The aim is to find the strain along [010] under uniaxial stress at which the density of Zr2Hf3N5 (Immm) reaches 11.585 g/cm³, to within 0.020 g/cm³. Calculations with PBEsol in Quantum ESPRESSO 7.5 are used for this. Only the following settings can be calculated: -4.5, -3, -1.5 and 0 %.

At 0 %, the first result is 11.339 g/cm³. Because stretching a crystal usually lowers its density, a value that is too low points towards -3 %. That setting yields 11.576 g/cm³. The result is close enough to the target, and no further runs are needed.